The goal is a formation energy of -0.979 eV/atom, within 0.030 eV/atom. The candidates are 11 crystals that contain cadmium. We compute them one by one using r2SCAN+D4 in VASP 6.6.1. For each candidate, the mean atomic mass is already known. Here it is:

```
candidate     structure  mean atomic mass (u)
CdSe           wurtzite                 95.69
Mg4CdSe2S3          R3m                 46.38
Cd3Bi2S2Cl8        C2/m                 73.53
CdS           rock salt                 72.23
CdSe          NiAs type                 95.69
Be4CdSe2S3          R3m                 40.26
CdSe          rock salt                 95.69
MgCd2Te2Se           Cm                 97.22
MgCdO2             P3m1                 42.18
ZnCd2HgSe2S2        R3m                 89.11
CdH2O2             P3m1                 29.28
```

Among crystals that contain cadmium, earlier results link the two properties. A higher mean atomic mass mostly comes with a higher formation energy. That guides the next choice. The search begins with ZnCd2HgSe2S2. Its formation energy is -0.663 eV/atom. Too high. We move to CdS, whose mean atomic mass is lower at 72.23 u. That gives -0.772 eV/atom. Use the last two results for a linear estimate. It gives a mean atomic mass near 40.17 u. The best match left is Be4CdSe2S3, at 40.26 u, which gives -0.978 eV/atom. This meets -0.979 eV/atom within the tolerance. So the search has found its crystal.